Target: an onset of strong absorption of 1.701 eV for CdGeP2 (I-42d), within 0.007 eV. Setting: biaxial strain in the (110) plane. Method: PBEsol in VASP. The available settings are limited to 0, +0.8, +1.6 and +2.4 %.

Run one is at 0 % and comes out at 1.742 eV.

Run one used an extreme setting, and its value was too high. That leaves settings on one side only, and +1.6 % comes next, giving 1.650 eV.

Drawing a straight line through the last two results puts the target near +0.71 %. We run the nearest available setting, +0.8 %, and get 1.699 eV.

This result is within tolerance, and the search is done.